### Picking one of the crystals of space group R3m by its longitudinal speed of sound

Out of 11 crystals of space group R3m, we wanted the one whose longitudinal speed of sound is 4.1 km/s, give or take 0.1 km/s. Each candidate was calculated in turn with MACE-MPA-0, using MACE. From earlier calculations, the mean nearest-neighbour distance of each candidate is already known:

| candidate | mean nearest-neighbour distance (Å) |
|---|---|
| Cd7Se2S5 | 2.5955 |
| Zn3Ga2O6 | 1.9818 |
| Li4ZnAg2Si | 2.6278 |
| Ga3InSbP3 | 2.4710 |
| WSiC2 | 1.9224 |
| ZrHf4C4O | 2.2721 |
| HfCoSi2Ge2 | 2.4032 |
| Al4SbAs2P | 2.4582 |
| In7As6P | 2.6582 |
| Zn2Hg2SeS3 | 2.4327 |
| Li2Ag | 2.8119 |

The choice is guided by earlier results for crystals of space group R3m: in those, a larger mean nearest-neighbour distance mostly came with a lower longitudinal speed of sound.

I started with ZrHf4C4O, which gives 6.4 km/s. This is more than the target, which points toward a larger mean nearest-neighbour distance. Li2Ag, with 2.8119 Å, gives 3.3 km/s. The last two results, joined by a straight line, reach the target at a mean nearest-neighbour distance near 2.6726 Å. In7As6P is the nearest remaining candidate, at 2.6582 Å, and comes out at 4.0 km/s. This is close enough to the target of 4.1 km/s, so the search ends here, after three runs.